At which strain along [110] under uniaxial stress does the mean nearest-neighbour distance of RuSi (CsCl type) reach 2.4782 Å, within 0.0020 Å? We answer this with PET-MAD-S 1.6 calculations in UPET 0.3.1. Keep in mind that runs are possible only at -3, -2, -1 and 0 %.

We begin with 0 %, which gives 2.5236 Å. The value so far is too high. Since stretching a crystal usually moves its atoms apart, the next run uses -2 %, which gives 2.4935 Å.

The linear estimate from the two latest results is about -3.0 %. The closest setting to that is -3 %, which gives 2.4790 Å. This is close enough to 2.4782 Å, so the search is complete after three runs.